### The longitudinal speed of sound of crystals with the fcc structure: looking for a match

Using PBEsol in VASP 6.6.1, we calculate the longitudinal speed of sound of 13 crystals with the fcc structure, one at a time, until we find one at 3.95 km/s within 0.20 km/s.

For each candidate, the volume per atom is already known from earlier calculations. The values are collected in the following table.

| candidate | volume per atom (Å³) |
|---|---|
| Ru | 13.38 |
| Gd | 30.43 |
| Rh | 13.49 |
| Au | 16.99 |
| Pb | 30.05 |
| Ca | 40.58 |
| Mg | 22.64 |
| Cu | 11.34 |
| Ag | 16.64 |
| Pt | 15.02 |
| Y | 30.69 |
| Mn | 10.35 |
| Ni | 10.38 |

Earlier results for crystals with the fcc structure show that those with a larger volume per atom mostly have a lower longitudinal speed of sound. We use this to guide the choice among the candidates.

The first candidate is Mn, and its longitudinal speed of sound comes out at 7.58 km/s. That is too high, so next we take a crystal with a larger volume per atom: Y, whose volume per atom is 30.69 Å³. It gives 3.98 km/s. This is the crystal we were looking for.